### Looking through crystals of space group C2/m for a given formation energy

The question is which of 9 crystals of space group C2/m has a formation energy of −1.36 eV/atom, within 0.10 eV/atom. I calculated the formation energy for one candidate at a time, with LAK in VASP. I looked up the volume per atom for each candidate in earlier calculations. The table below lists them.

```
candidate  volume per atom (Å³)
Mg2As2O7                 11.956
Sc2Ge2O7                 12.772
SiGeSn2                  29.418
Al3Cu                    14.871
ZnPb2O3                  20.712
SnPb3S4                  27.650
Li5TaSe5                 22.067
ZnGe2O3                  14.131
Li5TaO5                   9.874
```

Among crystals of space group C2/m, a larger volume per atom mostly goes with a higher formation energy. That is what earlier results show. It guided my choice here.

The first candidate is Mg2As2O7. Its formation energy comes out as −2.13 eV/atom.

This falls short. Al3Cu has a larger volume per atom, 14.871 Å³, so I tried it next. It gives −0.05 eV/atom.

The last two results, on a straight line, reach the target at a volume per atom near 13.035 Å³. Among the candidates left, Sc2Ge2O7 is nearest with 12.772 Å³. It comes out at −2.86 eV/atom.

A straight line through the last two points suggests a volume per atom of about 13.892 Å³. So I took ZnGe2O3, at 14.131 Å³, the closest remaining match. That gives −1.31 eV/atom.

This is the one. The search among the crystals stops here.